# Determination of the strain along [0001] under uniaxial stress that yields a prescribed transverse strain in Ta2CuAgO6 (R32)

A sequence of runs with PET-OMat-S in UPET is carried out to identify the strain along [0001] under uniaxial stress at which the transverse strain of Ta2CuAgO6 (R32) equals 0.16 % within 0.03 %. The settings considered here are restricted to -1, -0.5, +0.5 and +1 %.

The search is begun at -1 %, where 0.35 % is found.

It is known that a crystal that is stretched in one direction usually shrinks across it. With the current value too high, the calculation was therefore repeated at -0.5 %, which yielded 0.17 %.

This meets the target: at -0.5 %, a value of 0.17 % is obtained, after two runs in total.